The task is to find a mean nearest-neighbour distance of 2.0983 Å, within 0.0300 Å, among 11 crystals that contain boron. Candidates are calculated one at a time using PBE in VASP 6.6.1. The following table gives the known mean atomic mass for all candidates.

<table>
<tr><th>candidate</th><th>structure</th><th>mean atomic mass (u)</th></tr>
<tr><td>Ga2BAs3</td><td>Imm2</td><td>62.5</td></tr>
<tr><td>YB5C</td><td>P4mm</td><td>22.1</td></tr>
<tr><td>CoNiB</td><td>Fmmm</td><td>42.8</td></tr>
<tr><td>Al2In2BP5</td><td>Cm</td><td>44.9</td></tr>
<tr><td>TiTaB2</td><td>R-3m</td><td>62.6</td></tr>
<tr><td>BSbO4</td><td>P3_121</td><td>32.8</td></tr>
<tr><td>Nb4BPS2</td><td>P-3m1</td><td>59.7</td></tr>
<tr><td>Cd3Sn3B2C2</td><td>P-6m2</td><td>73.9</td></tr>
<tr><td>B4SbN3</td><td>P-43m</td><td>25.9</td></tr>
<tr><td>SiPbB2O6</td><td>R-3</td><td>35.3</td></tr>
<tr><td>V2B</td><td>CdI2 type</td><td>37.6</td></tr>
</table>

The choice is guided by earlier results for crystals that contain boron: where the mean atomic mass is higher, the mean nearest-neighbour distance is mostly larger as well. We begin with TiTaB2, which gives 2.2762 Å. This is too high, so the next candidate has a lower mean atomic mass: Nb4BPS2, with 59.7 u. It gives 2.4350 Å. Contrary to the rule of thumb, the result for Nb4BPS2 is further from the target. So the mean atomic mass does not fully determine the outcome. The search goes on. Since the value is above the target, we turn to CoNiB, with a lower mean atomic mass of 42.8 u. It returns 2.1221 Å. That meets the target of 2.0983 Å within the tolerance. The search ends here, after three runs.